## Searching crystals that contain tin for a chosen maximum zone-centre phonon frequency without LO shift

Among 8 crystals that contain tin, we look for a maximum zone-centre phonon frequency without LO shift of 243.25 cm⁻¹, within 4.00 cm⁻¹. Calculations with HSEsol in the unnamed code handle one candidate at a time. The volume per atom of every candidate is known from previous calculations. Here they are.

| candidate | structure | volume per atom (Å³) |
|---|---|---|
| NiPd2Sn | P4/mmm | 14.4 |
| Ti3Sn | Cu3Au type | 17.3 |
| InCuSn | half-Heusler | 20.9 |
| CdSnS2 | P4/mmm | 21.5 |
| Fe2PtSn | F-43m | 14.8 |
| InAuSn | half-Heusler | 23.6 |
| Fe2CoSn | F-43m | 13.4 |
| InNiSn | half-Heusler | 18.8 |

Earlier results for crystals that contain tin show a pattern. Those with a larger volume per atom mostly have a lower maximum zone-centre phonon frequency without LO shift. That helps steer the search. The search opens with InCuSn. Its maximum zone-centre phonon frequency without LO shift is 149.78 cm⁻¹. That is too low, so the next candidate should have a smaller volume per atom. The choice is NiPd2Sn, whose volume per atom is 14.4 Å³. It gives 228.43 cm⁻¹. This is below the target. A candidate with a smaller volume per atom should help, and Fe2CoSn has one, at 13.4 Å³. Its result is 241.65 cm⁻¹. That result is close enough to the target of 243.25 cm⁻¹. The search ends with this crystal.